This part looks for a crystal among 12 films with (110) faces that contain sulfur whose electron affinity is 2.12 eV, with a tolerance of 0.10 eV. Candidates are calculated one after the other with PBEsol, using Quantum ESPRESSO. The following table shows the mean nearest-neighbour distance of the candidates, which is known from earlier calculations.

```
candidate,crystal structure,film,mean nearest-neighbour distance (Å)
CdS(110),zinc blende,8.3 Å,2.471
PtSnS4(110),Imma,10.2 Å,2.369
MgS(110),rock salt,7.3 Å,2.453
Cu4SO(110),P-43m,6.4 Å,1.923
VGaS4(110),Cmcm,11.3 Å,2.148
Zn3SO2(110),Cmc2_1,15.3 Å,2.011
Pb2SeS(110),P4/mmm,9.0 Å,2.911
Zn2SO(110),P4/mmm,9.5 Å,2.177
BaS(110),–,"11 Å, Ba at the surface",3.071
Hg3SeS2(110),–,"12 Å, Se at the surface",2.509
Ba3Sr2S5(110),–,"11 Å, Sr at the surface",3.004
Pb3SeS2(110),I4/mmm,11.9 Å,2.764
```

Earlier results for films with (110) faces that contain sulfur show that those with a larger mean nearest-neighbour distance mostly have a lower value of the electron affinity. This was used to guide the choice of candidates.

The first calculation is for Hg3SeS2(110) and gives 4.97 eV. Since the result is above the target, a crystal with a larger mean nearest-neighbour distance is chosen next. This is BaS(110), whose mean nearest-neighbour distance is 3.071 Å, and it gives 2.16 eV. This result is close enough to the target of 2.12 eV, so the search ends with this crystal after two runs.